Target: a maximum gap near the Fermi level of 0.24 eV, within 0.02 eV. Candidates: 12 point defects in crystals that contain sulfur. Each is calculated in turn with rev-vdW-DF2 in VASP.

From earlier calculations, the change in volume per atom is known for every candidate:

```
candidate  crystal structure                      defect  change in volume (%)
ZrSnSe3S                P3m1  Al-doped, cell of 24 atoms                 −2.12
WTeS                   P-6m2  As-doped, cell of 24 atoms                 −0.22
Mo2Se3S                 P3m1  Sb-doped, cell of 24 atoms                  0.80
WMo3Se3S5                 Pm  Cl-doped, cell of 24 atoms                 −0.03
Ge4TeSeS2                 Pm                     12.5% P                 −0.45
WMoSe2S2               P-6m2  Cl-doped, cell of 24 atoms                  0.69
PtSnS4                  P3m1  Ga-doped, cell of 24 atoms                 −1.90
MnPS3                   C2/m  Mg-doped, cell of 30 atoms                  0.72
W4Se5S3                   Pm                      25% Ta                  1.39
W2Se3S                  P3m1   I-doped, cell of 24 atoms                  0.91
Mo4Te6SeS                 Pm                    16.7% Sb                 −2.04
MoTeS                  P-6m2  As-doped, cell of 24 atoms                 −0.36
```

Earlier results for point defects in crystals that contain sulfur show that those with a larger change in volume per atom mostly have a larger maximum gap near the Fermi level. This guides the choice of candidate.

The search starts with Sb-doped Mo2Se3S, which gives 0.54 eV. Too high. Next comes Ge4TeSeS2 with 12.5% P, with a smaller change in volume per atom of −0.45 %. Result: 0.27 eV. Since the value is too high, Ga-doped PtSnS4 is tried next for its smaller change in volume per atom of −1.90 %. It gives 0.46 eV. Ga-doped PtSnS4 breaks the rule of thumb by moving away from the target. The change in volume per atom is not the only factor. The search continues from here. Since the value is too high, Al-doped ZrSnSe3S is tried next for its smaller change in volume per atom of −2.12 %. It gives 0.21 eV. A straight line through the last two results puts the target at a change in volume per atom of about −2.09 %. Mo4Te6SeS with 16.7% Sb comes nearest among those left, at −2.04 %, and gives 0.24 eV. The result lies within the tolerance, so this is the crystal being sought.